### AlSb (zinc blende): reaching a target minimum direct gap by varying the biaxial strain in the (001) plane

The question here is at which biaxial strain in the (001) plane the minimum direct gap of AlSb (zinc blende) reaches 2.12 eV, within 0.01 eV. Calculations with r2SCAN in VASP answer it. Since the calculations can only be done at -3.6, -2.4, -1.2 and 0 %, the question really comes down to which of these settings gets closest.

I started at 0 %, which gives 2.00 eV. Starting at an extreme setting has a useful consequence here: the value was too low, so every remaining candidate lies on the same side. The next run used -1.2 % and returned 2.07 eV. If the value changed linearly, the target would be reached near -2.1 %. So the next run is at -2.4 %, the nearest setting available, giving 2.12 eV. That is close enough to 2.12 eV, so no further runs were needed.